Suppose we need a substitution energy of 6.30 eV, within 0.30 eV, and have 9 point defects in crystals that contain nitrogen to choose from. Using PBEsol in VASP 6.6.1, we calculate the substitution energy of one candidate after another. The table below lists the change in volume per atom of every candidate, taken from earlier calculations.

| candidate | crystal structure | defect | change in volume (%) |
|---|---|---|---|
| Hf8N5 | P-4m2 | C-doped, cell of 26 atoms | 0.7 |
| Al2In4PN5 | Cm | Zn-doped, cell of 24 atoms | 0.2 |
| TiTaCN | R3m | B-doped, cell of 28 atoms | 0.6 |
| TiN | I4/mmm | Se-doped, −0.75% biaxial strain in the (001) plane, cell of 32 atoms | 2.4 |
| VWN2 | Pmm2 | Mo-doped, cell of 32 atoms | -0.2 |
| Ta2NbN3 | P3 | Mo-doped, cell of 36 atoms | -0.3 |
| Hf2Ti5N7 | C2/m | Bi-doped, cell of 28 atoms | 4.8 |
| TaNbN | P4/nmm | O-doped, cell of 24 atoms | 0.3 |
| ZrHfN2 | R-3m | Mo-doped, cell of 28 atoms | -1.1 |

Earlier results show a rule for point defects in crystals that contain nitrogen: if the change in volume per atom is larger, the substitution energy is mostly higher too. The choice follows this rule.

1. The calculation for B-doped TiTaCN, the first candidate, gives 0.57 eV.
2. That is too low, so the next crystal should have a larger change in volume per atom: Bi-doped Hf2Ti5N7, with 4.8 %. It gives 8.26 eV.
3. This lies above the target. A crystal with a smaller change in volume per atom comes next, namely Se-doped TiN (2.4 %), and the result is 5.99 eV.

After three runs, we stop. The results and the search rule point to a change in volume per atom between 2.4 % and 4.8 % for the wanted crystal. No candidate left untried has a value there. The nearest we found was 5.99 eV, for Se-doped TiN.